The aim is to find which of 11 tellurium-doped crystals has a change in volume per atom of -0.94 % within 0.20 %. Calculations with rev-vdW-DF2 in VASP treat the candidates one after the other.

The table below gives the distance to the site's neighbours of every candidate from earlier calculations.

| candidate | crystal structure | defect | mean distance to neighbours (Å) |
|---|---|---|---|
| TaWSe4 | P-6m2 | Te-doped, cell of 24 atoms | 2.7791 |
| MoPI | P6_3mc | Te-doped, cell of 24 atoms | 2.7490 |
| WSe2 | P6_3/mmc | Te-doped, cell of 24 atoms | 2.7369 |
| BiSeI | Pnma | Te-doped, cell of 24 atoms | 3.1474 |
| SbI3 | R-3 | Te-doped, cell of 32 atoms | 2.9672 |
| SbSeI | P2_1/c | Te-doped, cell of 36 atoms | 2.9869 |
| TaMo3Se8 | P-6m2 | Te-doped, cell of 36 atoms | 2.7196 |
| Sn2SeS3 | P3m1 | Te-doped, cell of 36 atoms | 2.8956 |
| HgS | P3_221 | Te-doped, cell of 24 atoms | 2.6762 |
| HgSe | P3_221 | Te-doped, cell of 24 atoms | 2.7168 |
| W3MoSe8 | P-6m2 | Te-doped, cell of 36 atoms | 2.7205 |

The choice of candidates follows a trend seen in earlier results for tellurium-doped crystals. In these, a larger distance to the site's neighbours usually comes with a smaller change in volume per atom.

We start with Te-doped MoPI and obtain a change in volume per atom of -0.15 %. The result lies above the target, which points to Te-doped TaWSe4 with its larger distance to the site's neighbours of 2.7791 Å. It yields 1.75 %. The result for Te-doped TaWSe4 moves away from the target, against the rule of thumb, so the distance to the site's neighbours is not all that counts. We continue the search. Since the result is too high, the next candidate has a larger distance to the site's neighbours. Te-doped SbSeI (2.9869 Å) gives -0.64 %. This is too high, so we turn to a crystal with a larger distance to the site's neighbours: Te-doped BiSeI, with a distance to the site's neighbours of 3.1474 Å, gives -0.82 %. With this result inside the tolerance, the search identifies this crystal and concludes after four runs.